At what share of Ni replaced by Pt does the volume per atom of Ni4W (I4/m) come to 11.7 Å³, within 0.2 Å³? This is answered by calculations with PET-OMat-S, carried out in UPET 0.3.1. Calculations exist at 0, 25, 50, 75 and 100 %. Settings in between were not run.

Starting at 25 %, the calculation gives 12.7 Å³. The result lies above the target. To learn which way to go, a second run is made at 50 %, giving 13.7 Å³. The last step went the wrong way, so the next run is at 0 %, on the other side. It gives 11.7 Å³. That lies close enough to the target of 11.7 Å³, so no further runs are needed.